Determination of the biaxial strain in the (001) plane that yields a target density in MnFeCo3Ni3 (P4mm)

Using SevenNet at the SevenNet-l3i5 level, we search for the biaxial strain in the (001) plane at which the density of MnFeCo3Ni3 (P4mm) equals 8.744 g/cm³ within 0.007 g/cm³. The available runs are restricted to settings of 0, +0.75, +1.5 and +2.25 %.

A first calculation is made at 0 %, giving 8.803 g/cm³. The value obtained so far is too high. Since stretching a crystal usually lowers its density, the next run used +1.5 %, which gave 8.700 g/cm³. A linear estimate based on the last two runs places the target near +0.86 %. The closest available setting is +0.75 %, which yields 8.749 g/cm³. The value thus meets the target of 8.744 g/cm³ within the stated tolerance, and the search ends here after three runs.